I looked for the pressure at which the change in volume per atom of Ba2SrO3 (P-3m1) hits -3.59 % (tolerance 0.20 %), using PBE in VASP. Runs are only available at 1, 2, 3 and 4 GPa.

At 4 GPa the result is -4.81 %.

Since the starting run used an extreme setting and fell short, everything left lies on one side of it. 3 GPa is next and gives -3.73 %.

Close enough to -3.59 %, so that ends the search after two runs.